Which of 13 crystals of space group P-3m1 has a formation energy of −1.00 eV/atom, within 0.10 eV/atom? We calculate the formation energy for one candidate at a time, with PBE in VASP.

Each candidate comes with a known mean atomic mass, listed below.

```
candidate  mean atomic mass (u)
CeIn2As2                  103.9
HfW2N3                     98.0
Co3Ni2Cu                   59.6
Ca2PbF6                    44.6
Ba7V2Al11                  68.0
ZrMoN2                     53.8
CoNi7Si4                   48.5
ScGaN2                     35.7
YSc2F9                     29.2
CrAuS2                     78.3
Ta2Nb4C3                   85.5
Al6CoNi2                   37.6
MnCdTe2                   105.6
```

For crystals of space group P-3m1, earlier results link the two properties: when the mean atomic mass is higher, the formation energy is mostly higher. We choose candidates with this in mind. Ba7V2Al11 goes first. It gives −0.08 eV/atom. This is too high. So we pick a crystal with a lower mean atomic mass: CoNi7Si4, with 48.5 u. It gives −0.49 eV/atom. Above the target. Next comes Al6CoNi2, with a lower mean atomic mass of 37.6 u. It gives −0.40 eV/atom. The rule of thumb fails for Al6CoNi2. Its value moves the wrong way. The mean atomic mass explains only part of the trend. The search continues. We need a lower value, so we move to a lower mean atomic mass. YSc2F9 has 29.2 u and gives −4.02 eV/atom. The linear estimate gives a mean atomic mass of about 36.2 u. Of the crystals left, ScGaN2 lies nearest, at 35.7 u. We get −0.93 eV/atom. This is within the tolerance of the target, and the search stops after five runs.